A chosen mean nearest-neighbour distance for Zr2HfCrN4 (R3m), reached by varying the biaxial strain in the (0001) plane

The question is at what biaxial strain in the (0001) plane the mean nearest-neighbour distance of Zr2HfCrN4 (R3m) equals 2.186 Å, give or take 0.002 Å. Each run is a SevenNet-l3i5 calculation in SevenNet. Calculations can be done at -2, -1, 0, +1 and +2 % and at no other setting.

At 0 %, the result is 2.202 Å.
We are too high at the moment. Since stretching a crystal usually moves its atoms apart, -2 % is the sensible next step. It comes out at 2.186 Å.
That is within the tolerance, so the search stops here.